The elastic constant C11 of 15 crystals that contain aluminium is to be calculated with PET-OMat-S in UPET, one candidate at a time, until one meets 334 GPa within 10 GPa. The table below gives the formation energy of each candidate, taken from earlier calculations.

```
candidate             formation energy (eV/atom)
YAl4N5 (R-3m)                            -1.1924
AlCd7 (P4/mmm)                            0.0599
KAlSi (half-Heusler)                      0.3895
AlIn2Sb3 (P3m1)                          -0.1075
YScAl2N4 (R3m)                           -1.3888
NbAlCoNi (P4mm)                          -0.3970
Al2PdGe2 (P-3m1)                         -0.1356
Al2GaAs3 (I-4m2)                         -0.4303
Al4Co3Ni (R3)                            -0.4670
Ti3Al2Mo3C4 (P3m1)                       -0.5084
Ti2AlSn (P6_3/mmc)                       -0.1676
AlFe3B (Pm-3m)                           -0.1467
TiAlIrRu (P4mm)                          -0.8948
ScAl5N6 (P3m1)                           -1.4533
Cr4AlSnC2 (P-6m2)                        -0.0644
```

Among crystals that contain aluminium, a higher formation energy has mostly gone with a lower elastic constant C11 in earlier results, which helped direct the search.

1. We begin with Ti3Al2Mo3C4, which gives 311 GPa.
2. This is too low, so a crystal with a lower formation energy comes next: YAl4N5, whose formation energy is -1.1924 eV/atom. It gives 409 GPa.
3. To bring the result down, we choose a crystal with a higher formation energy, TiAlIrRu at -0.8948 eV/atom, which gives 333 GPa.

This is the crystal that was sought, and the search ends here.